The question is at which strain along [0001] under uniaxial stress the mean nearest-neighbour distance of Si3Ge (P3m1) reaches 2.3636 Å, within 0.0005 Å. I answer it with PET-OMAD-S calculations in UPET. The available runs cover -1.5, -1, -0.5 and 0 %, with nothing in between.

I start at -1.5 % and get 2.3561 Å.

The value so far is too low. Since stretching a crystal usually moves its atoms apart, I move to -0.5 %, which gives 2.3636 Å. That result is close enough to 2.3636 Å, and the search ends after two runs.